## Finding the biaxial strain in the (0001) plane at which In4Sb3P (P3m1) reaches a wanted volume per atom

At which biaxial strain in the (0001) plane does the volume per atom of In4Sb3P (P3m1) reach 32.9 Å³, within 0.1 Å³? We answer this with PET-OMAD-S calculations in UPET. Runs can be performed at -1.6, -0.8, 0, +0.8 and +1.6 %, but not at any intermediate setting.

We start at -1.6 %, which gives 31.4 Å³.

Given that stretching a crystal usually gives it more volume, we step from a result that is too low to -0.8 %. There we find 31.8 Å³.

A straight line through the last two runs reaches the target at about +1.40 %. The nearest available setting, +1.6 %, gives 32.9 Å³.

This lies within the tolerance, which completes the search.